### Ba2ZrTiO6 (P4/mmm): pressure required for a given lattice parameter c

For Ba2ZrTiO6 (P4/mmm), the lattice parameter c is to be brought to 8.0360 Å, within 0.0040 Å, by choice of pressure. Each run is a calculation with PET-OMAD-S in UPET. The calculations are restricted to the settings 0, 1.5, 3, 4.5 and 6 GPa.

The first run, at 4.5 GPa, gives 8.0494 Å. The current result is too high. It is known that pressure usually shortens the lattice parameters. The search therefore moves to 6 GPa, which yields 8.0273 Å. Result: no setting is within the tolerance. The target 8.0360 Å is bracketed by the neighbours 4.5 GPa and 6 GPa, but both miss it. Closest: 6 GPa, with 8.0273 Å. Linear estimate for the target: about 5.4 GPa.